### Selecting from crystals that contain calcium by entropy at 298 K

Which of 14 crystals that contain calcium reaches an entropy at 298 K of 28.0 J/(K·mol of atoms), within 0.6 J/(K·mol of atoms)? To answer this, the entropy at 298 K is computed with PET-OMAD-S in UPET for one candidate at a time.

The mean atomic mass of every candidate is already known and is listed in the table below.

```
candidate          mean atomic mass (u)
CaGaSnH (P3m1)                       57
CaMg2Bi2 (P-3m1)                    101
Ca4Te3Se (Pm-3m)                     78
CaCd2P2 (P-3m1)                      65
CaCdC2O6 (R-3)                       27
CaGa (Cmcm)                          55
Ca2CdPd2 (Immm)                      81
Ca2SeS (P4/mmm)                      48
CaRu2As2 (I4/mmm)                    78
Sr3CaO4 (Pm-3m)                      46
Ca3GeN (Pm-3m)                       41
Ca4TeS3 (Pm-3m)                      48
Ca2MgCd3Sb4 (Cm)                     93
Sr3CaTe4 (Pm-3m)                    102
```

For crystals that contain calcium, a higher mean atomic mass has mostly been found together with a higher entropy at 298 K in earlier results. The search uses this to decide which candidate to calculate next. Beginning with CaCd2P2, the workflow obtains an entropy at 298 K of 34.9 J/(K·mol of atoms). Since the result lies above the target, a crystal with a lower mean atomic mass is taken next: Sr3CaO4, at 46 u, which gives 27.7 J/(K·mol of atoms). With this value the crystal meets the requirement, and no further candidates need to be calculated.